**Crystals of space group Amm2 with a target effective electron mass: a computational search**

Among 15 crystals of space group Amm2, we seek one with an effective electron mass of 0.202 mₑ within 0.030 mₑ. The effective electron mass is calculated for one candidate at a time with r2SCAN in VASP 6.6.1. The following table gives the band gap of the candidates, taken from previous calculations.

| candidate | band gap (eV) |
|---|---|
| NbPb2BiO6 | 1.981 |
| Cd2Pb2TeSeS2 | 1.047 |
| Zn2Cd2TeSeS2 | 1.086 |
| VTlF8 | 2.052 |
| MgCd3O4 | 0.719 |
| VIn2PO8 | 3.501 |
| BaHf2PbO6 | 4.210 |
| HfPN3 | 1.220 |
| In12FeOs3 | 0.464 |
| B8SbAsP6 | 1.220 |
| CsLuTi2O6 | 2.845 |
| SrTi2PbO6 | 2.615 |
| HfSi3C4 | 1.276 |
| AlGaIn6Te8 | 0.421 |
| ZnSnO3 | 0.898 |

The choice of the next candidate is informed by earlier results for crystals of space group Amm2, in which the effective electron mass tends to be larger where the band gap is larger. We begin with ZnSnO3, for which the effective electron mass comes out as 0.262 mₑ. This result is too high, so a crystal with a smaller band gap is chosen next: MgCd3O4, with a band gap of 0.719 eV. It gives 0.184 mₑ. This identifies the crystal sought, and no further candidates need to be examined.